### Search over biaxial strain in the (0001) plane for the strain normal to the plane of SrCaO2 (R-3m)

Target: a strain normal to the plane of 0.639 % for SrCaO2 (R-3m), within 0.100 %. Setting varied: biaxial strain in the (0001) plane. Method: PBEsol in SIESTA 5.4.2. The data set covers -2, -1, +1 and +2 % and no other settings.

We start at +2 %. This gives -1.256 %. Because a crystal that is stretched in a plane usually gets thinner across it, a value that is too low calls for a move to +1 %. The run with +1 % gives -0.638 %.

A straight line through the last two runs reaches the target at about -1.1 %. The nearest available setting is -1 %. It gives 0.618 %. This is close enough to 0.639 %. The search is complete.

The runs are listed here in the order they were made.

```
strain (%)	normal strain (%)
2	-1.256
1	-0.638
-1	0.618
```